We have 17 crystals that contain phosphorus and want the one whose volume per atom is 24.2 Å³, give or take 0.5 Å³. Each candidate is calculated separately with r2SCAN+D3(BJ) in VASP 6.6.1.

The mean atomic mass is already known for every candidate, as listed below.

```
candidate   structure  mean atomic mass (u)
Al2B2P3N         Fmm2                  22.8
Al2GaInP4        P3m1                  45.3
Al5InP6          C222                  36.3
Hf2P3I3            Pm                 103.8
AlSnPS           P3m1                  52.2
GaB3PN3          Pmm2                  21.9
AlBP2            P3m1                  24.9
Al2InP3          P3m1                  43.6
AlBP2            Pmm2                  24.9
Al3GaSb2P2      P-4m2                  57.0
AlGa2BP4         Pmm2                  37.6
Ti2PTe2          R-3m                  76.4
SiP2C          Pmn2_1                  25.5
Al4As3P         P-43m                  45.5
AlGa7As6P2         R3                  64.2
SbPO4          P2_1/m                  36.1
In3SbP2          P3m1                  88.0
```

Among crystals that contain phosphorus, a higher mean atomic mass has mostly gone together with a larger volume per atom in earlier results, and we can use that to pick candidates.

I started with Al4As3P, which gives 22.0 Å³.

To bring the value up, the next candidate needs a higher mean atomic mass. That is Al3GaSb2P2, with 57.0 u, which gives 24.2 Å³.

So this crystal is the one, found after two runs.